Search over pressure for the wanted lattice parameter a of CuSbF4 (Cmmm)

This part of the work searches over pressure for CuSbF4 (Cmmm) until its lattice parameter a matches 6.5822 Å to within 0.0200 Å, using PBEsol calculations in VASP 6.6.1. Runs are only possible at 0, 3, 6 and 12 GPa.

At 0 GPa, the starting point, the result is 6.9395 Å.

Our current value is too high, and pressure usually shortens the lattice parameters. That tells us which side to search, so the next setting was 6 GPa, giving 6.7461 Å.

A linear estimate from the last two runs points to about 11.1 GPa. The nearest available setting is 12 GPa, and it gives 6.5826 Å.

That result falls inside the tolerance, which completes the search.